The question is at which pressure the density of SnPbO3 (cubic perovskite) reaches 9.55 g/cm³, within 0.02 g/cm³. Calculations with LDA in Quantum ESPRESSO 7.5 are used to answer it. It should be recorded that runs were possible at 0, 2.5, 5 and 7.5 GPa and at no other settings.

Starting at 0 GPa, the calculation yielded 9.43 g/cm³.

The present result is too low, and because pressure raises the density, the appropriate side of the range is clear. The next run, at 2.5 GPa, returned 9.56 g/cm³.

The target is thus met within the tolerance, and the search concludes.

Interpolating between the runs, exactly 9.55 g/cm³ would be reached at about 2.31 GPa.